The aim is to identify the pressure for which Y2TaNbO8 (C222) exhibits a volume per atom of 15.114 Å³ within 0.030 Å³. The calculations employ CHGNet 0.3.0 as implemented in the chgnet package. The set of settings at which runs were possible comprises 0, 1.5, 3 and 6 GPa and no others.

We begin at 0 GPa, which gives 15.254 Å³. The value obtained so far is too high. Since pressure lowers the volume per atom, the next run used 3 GPa, which gave 14.973 Å³. The straight line through the preceding two runs meets the target at roughly 1.5 GPa. At the nearest available setting, 1.5 GPa, the result is 15.117 Å³. With this result inside the tolerance, the search is complete after three runs in total.